Using HSE06@PBE in GPAW, we calculate the electron affinity of 9 films that contain selenium one after another until one reaches 3.024 eV within 0.020 eV. We use crystal structures that were previously relaxed with PBE.

The table below lists the band gap of each candidate from earlier calculations.

```
candidate,crystal structure,film,band gap (eV)
Hg3TeSe2(110),–,"7 Å, Se at the surface",0.98
MgCdSeS(11-20),R3m,6.3 Å,3.06
LaSeBr(010),Pnma,9.0 Å,3.38
Cd5SeS4(11-20),R3m,6.3 Å,2.51
ZnCdSeS(11-20),R3m,4.1 Å,3.18
ZnCd2Se2S(010),Cm,6.3 Å,2.53
Ge2SnTe2Se(11-20),P3m1,8.4 Å,1.08
Mg3Se2S(11-20),P3m1,4.2 Å,4.07
Zn4SeS3(10-10),–,"13 Å, Se at the surface",2.72
```

For films that contain selenium, earlier results link a larger band gap to a smaller electron affinity in most cases, which directs the search.

Starting with MgCdSeS(11-20), we find an electron affinity of 3.588 eV.

Being above the target, this points to a crystal with a larger band gap, and Mg3Se2S(11-20), at 4.07 eV, yields 3.036 eV.

With this result, the search finds the crystal that matches the target of 3.024 eV.